### NiO (rock salt): biaxial strain in the (001) plane required for a given density

Objective: a density of 6.87 g/cm³ ± 0.01 g/cm³ for NiO (rock salt), reached by adjusting the biaxial strain in the (001) plane. Method: rev-vdW-DF2, run in VASP 6.6.1. Calculations are restricted to the settings -1.5, -0.75, 0, +0.75 and +1.5 %.

A first run at 0 % gives a value of 6.93 g/cm³. Status: the value is too high. It is known that stretching a crystal usually lowers its density. Setting +1.5 % lies on the side this indicates, and its result is 6.82 g/cm³. A straight line through the last two runs reaches the target at about +0.82 %. The nearest available setting, +0.75 %, gives 6.87 g/cm³. The search ends here, since the result is close enough to the target. Total: three runs.